For Ta3N5 (Imm2), I searched for the biaxial strain in the (001) plane that brings the in-plane stress to −19.442 GPa ± 2.000 GPa. All runs used r2SCAN in VASP. In this setup, runs are possible only at -3, -1.5, +1.5 and +3 %.

Starting point: +3 %, result 14.607 GPa.

The last value was too high. Because more stretching needs more tensile stress, I chose +1.5 % for the next run, and it gave 7.901 GPa.

The linear estimate from the two latest runs is −4.6 %. Taking the nearest setting, −3 %, I obtained −19.154 GPa.

The result lies within the tolerance of the target, so no further runs are needed.